Finding the biaxial strain in the (0001) plane that gives SrCd2As2 (P-3m1) the density we want

We now use UPET 0.3.1 and PET-MAD-S 1.6 to find out at what biaxial strain in the (0001) plane the density of SrCd2As2 (P-3m1) comes to 6.12 g/cm³, allowing a tolerance of 0.02 g/cm³. You cannot pick any setting you like, though. A run can be carried out at -2.4, -1.2, 0, +1.2 and +2.4 % only.

We begin at 0 %, which gives 5.94 g/cm³.
With the value currently too low, we can use the fact that stretching a crystal usually lowers its density. This points us to -2.4 %, which gives 6.13 g/cm³.
This is within the tolerance, so the search ends here.
Interpolating between the runs we have made, exactly 6.12 g/cm³ corresponds to about -2.27 %.